Searching crystals of space group Pm that contain sulfur for a wanted volume per atom

Among 10 crystals of space group Pm that contain sulfur, we looked for one with a volume per atom of 22.525 Å³, within 0.500 Å³. The volume per atom was calculated with PBEsol in VASP 6.6.1, candidate by candidate.

The table below lists the known mean atomic mass of each candidate.

```
candidate	mean atomic mass (u)
ZnPb3SeS3	108
ZnHgS2O8	38
Mg3ZnSeS3	39
Cd3HgTe3S	119
Pb4TeSeS2	137
Ge4TeSeS2	70
Sn4TeSeS2	93
Pb8Se5S3	134
Ga3InS4	57
NaAuH2S2	48
```

For crystals of space group Pm that contain sulfur, earlier data linked mean atomic mass and volume per atom. A higher mean atomic mass mostly came with a larger volume per atom. That guided which candidate we tried.

1. The search began with ZnPb3SeS3, which gave 29.417 Å³.
2. The result was above the target. We chose Ge4TeSeS2, whose mean atomic mass was lower at 70 u. It gave 22.449 Å³.

This crystal met the target of 22.525 Å³. The search ended.